At which strain along [001] under uniaxial stress does the minimum direct gap of MgGeO3 (Pnma) reach 2.31 eV, within 0.02 eV? Calculations with PBE+D3 in CP2K 2026.2 answer this. Runs can only be done at -3, -1.5, 0, +1.5 and +3 %. Nothing in between is available.

A first run at 0 % gives a value of 2.54 eV.
The value is above the target. To find the direction, a second run is made at +3 %, giving 2.32 eV.
That is close enough to the target of 2.31 eV, so the search stops here after two runs.